The pressure is sought at which the mean nearest-neighbour distance of WS3 (P4/ncc) comes to 2.183 Å (tolerance 0.001 Å). Method: PBEsol in SIESTA 5.4.2. Runs are possible only at 0, 1.5, 3 and 6 GPa.

A first run at 1.5 GPa yields 2.194 Å.

So far the value is too high, and pressure usually brings the atoms closer together. This points to 6 GPa, giving 2.180 Å.

Bracketed by 1.5 GPa and 6 GPa, the target is sought at 3 GPa, which gives 2.183 Å.

This matches 2.183 Å within the tolerance. The search ends after three runs.